This section asks what biaxial strain in the (001) plane brings the minimum direct gap of ScGa3O6 (Cm) to 2.663 eV. A tolerance of 0.008 eV applies, and the calculations use PBEsol in the unnamed code. Calculations are available only at 0, +0.8, +1.6 and +2.4 %.

The search begins at 0 %, which yields 2.830 eV.

The opening run, at an outermost setting, returned a value above the target. All remaining candidates lie on one side of it. The search continues with +1.6 %, which gives 2.723 eV.

Drawing a straight line through the two latest points places the target near +2.50 %. The run is made at +2.4 %, the nearest available setting, and gives 2.664 eV.

This meets the target of 2.663 eV within the tolerance. Three runs were needed in total.